### ScAl3O6 (R3): finding the share of Al replaced by In that gives the wanted mean nearest-neighbour distance

At what share of Al replaced by In does the mean nearest-neighbour distance of ScAl3O6 (R3) come to 1.97 Å within 0.01 Å? I determined this with MACE-MPA-0+D3(BJ) calculations in MACE 0.3.16. The available runs cover 0, 33.3, 66.7 and 100 % and nothing in between.

My first calculation is at 0 %. It gives 1.89 Å.
My first run used a setting at one end of the available range, and the value came out too low. That left only the settings on one side. I ran 66.7 % next, and it gave 1.99 Å.
The runs at 0 % and 66.7 % bracket the target. Next is 33.3 %, between the two: 1.97 Å.
This result meets the target within the tolerance, and three runs were enough.